Which biaxial strain in the (0001) plane brings the minimum direct gap of Sc2GaInO6 (P-3m1) to 2.395 eV, within 0.030 eV, can be answered with PBE calculations in FLEUR, and that is what was done here. The geometries used here come from an earlier relaxation with PBEsol. The calculations can only be done at -2, -1, 0, +1 and +2 %, not at values in between.

The first run, at 0 %, gives 2.223 eV.

The value is below the target. With only one run there is no way to know which direction helps, so a second calculation at +1 % follows and yields 2.067 eV.

A linear estimate from the last two results points to roughly -1.1 %. Running at -1 %, the nearest setting to that, gives 2.381 eV.

That is within the tolerance of the target, so the search stops here.